### Matching a required surface energy among films with (001) faces that contain antimony

Which of 13 films with (001) faces that contain antimony reaches a surface energy of 0.78 J/m², within 0.03 J/m²? Candidates are calculated one after another with PET-OMat-S in UPET 0.3.1. Earlier calculations give the mean nearest-neighbour distance for each candidate:

| candidate | crystal structure | film | mean nearest-neighbour distance (Å) |
|---|---|---|---|
| Ni3Sn2Sb2(001) | C2/m | 10.2 Å | 2.57 |
| ZnSb(001) | Pbca | 12.1 Å | 2.64 |
| SbO2(001) | C2/c | 9.1 Å | 1.99 |
| CoSbS(001) | P2_13 | 11.5 Å | 2.32 |
| AuSnSb(001) | P2_13 | 10.0 Å | 2.75 |
| GeSb(001) | rock salt | 8.6 Å | 2.84 |
| NiSbS(001) | P2_13 | 11.7 Å | 2.39 |
| PdBiSb(001) | P-1 | 12.6 Å | 2.78 |
| PdSbSe(001) | P2_13 | 12.6 Å | 2.63 |
| CdSb(001) | Pbca | 13.1 Å | 2.83 |
| In2Ni3Sb2(001) | C2/m | 15.4 Å | 2.59 |
| Co2SbAsSe2(001) | P2_1 | 5.8 Å | 2.34 |
| Ti2Sb(001) | I4/mmm | 22.2 Å | 2.79 |

The choice is guided by earlier results for films with (001) faces that contain antimony: where the mean nearest-neighbour distance is larger, the surface energy is mostly lower.

1. The first candidate is ZnSb(001), with a surface energy of 0.24 J/m².
2. SbO2(001) follows, chosen for its smaller mean nearest-neighbour distance of 1.99 Å. Result: 1.03 J/m².
3. The result is above target. Next is CoSbS(001), with a larger mean nearest-neighbour distance of 2.32 Å, giving 0.78 J/m².

That meets the target within the tolerance. This crystal is the one sought, and the search ends here.